# Tuning the entropy at 298 K of BaS (rock salt) by share of S replaced by Se

The entropy at 298 K of BaS (rock salt) is to reach 39.2 J/(K·mol of atoms), within 0.3 J/(K·mol of atoms), by a suitable choice of share of S replaced by Se. Calculations with PBEsol in Quantum ESPRESSO find it. The available settings are limited to 0, 25, 50, 75 and 100 %.

A first run at 50 % yields 42.7 J/(K·mol of atoms). Too high. A single run does not tell the direction, so we try 0 % as well and get 39.3 J/(K·mol of atoms). The result meets the target 39.2 J/(K·mol of atoms) within the tolerance, so no further run is needed.